Finding the pressure that gives PdTe2 (CdI2 type) a chosen melting point

The task is to find the pressure at which the melting point of PdTe2 (CdI2 type) reaches 1158.92 K, within 10.00 K. We answer this with r2SCAN calculations in VASP. Melting points come from a machine-learned potential, with a correction to r2SCAN. The workflow can run calculations only at 0, 1.5, 3 and 6 GPa.

The first run, at 0 GPa, gives 913.96 K. The first run used the setting at one end of the available range, and its result was too low. That leaves only the settings on one side, so the workflow moves on to 3 GPa, which gives 1073.95 K. A linear estimate based on the last two runs points to about 4.6 GPa. At 6 GPa, the closest setting available, we obtain 1155.58 K. With that, the target is reached within the tolerance and the workflow stops.

The runs from this workflow are gathered in the table below, in the order of execution.

```
pressure (GPa),melting point (K)
0,913.96
3,1073.95
6,1155.58
```